Goal: pick, from 11 films with (100) faces, a crystal with an ionisation energy of 8.5 eV within 0.2 eV. The ionisation energy comes from PBEsol+D3(BJ) runs in GPAW 26.7.0, one candidate at a time. Before these runs, PBEsol relaxes each crystal structure.

For each candidate, the band gap is known from earlier calculations and appears in the following table.

| candidate | crystal structure | film | band gap (eV) |
|---|---|---|---|
| ZnCd2SeS2(100) | Imm2 | 8.1 Å | 1.72 |
| MgCdSe2(100) | Pmn2_1 | 8.5 Å | 2.01 |
| AlIn2SbP2(100) | Imm2 | 10.5 Å | 0.65 |
| GaIn4P5(100) | Imm2 | 8.2 Å | 1.23 |
| SnO2(100) | P4_2/mnm | 11.9 Å | 1.47 |
| GaIn2Sb3(100) | I-4m2 | 9.0 Å | 0.49 |
| AlGa2P3(100) | I-4m2 | 7.7 Å | 1.23 |
| InAgSe2(100) | P4/nmm | 7.9 Å | 0.17 |
| SiO2(100) | rutile | 8.4 Å | 4.71 |
| GeO2(100) | P4_12_12 | 5.0 Å | 3.59 |
| ZnSiO3(100) | C2/m | 17.6 Å | 1.48 |

Among films with (100) faces, those with a larger band gap mostly have a higher ionisation energy, according to earlier results. We use this to choose the next candidate. First, AlIn2SbP2(100) yields 4.8 eV. Below target. Next comes GeO2(100), with a larger band gap (3.59 eV), and the result is 8.4 eV. The result lies within the tolerance, so this is the crystal we look for, found after two runs.